# The band gap of KF (rock salt) as a function of volume per atom

The aim is to find the volume per atom that brings the band gap of KF (rock salt) to 7.0 eV, to within 0.1 eV. Calculations use revPBE in the unnamed plane-wave code. We can run at 18.702, 18.703, 19.109, 20.574, 21.002, 21.431 and 21.86 Å³ only.

The first run, at 21.002 Å³, gives 6.0 eV. That is too low, and one run does not show which way to go, so a second run follows at 21.431 Å³. It gives 5.9 eV. Wrong direction. We switch to 20.574 Å³ on the other side and get 6.1 eV. The direction was right, so we push on to 19.109 Å³, which gives 6.5 eV. Still short of the target, though in the right direction, we continue to 18.703 Å³ and get 6.6 eV. Not far enough yet. The next run, at 18.702 Å³, yields 7.0 eV. Since this falls within the tolerance, no further run is needed.